At which biaxial strain in the (100) plane does the density of NiSi (Pnma) reach 6.00 g/cm³, to within 0.01 g/cm³? We answer this with PBE calculations in VASP. Only the settings -1.5, -1, -0.5 and 0 % are available for runs.

Our first run is at 0 %. It yields 5.90 g/cm³. The value so far is too low. Since stretching a crystal usually lowers its density, the next run uses -1 %, which gives 5.97 g/cm³. A straight line through the last two runs reaches the target at about -1.43 %. The nearest available setting is -1.5 %, which gives 6.00 g/cm³. That is within the tolerance, which ends the search after three runs.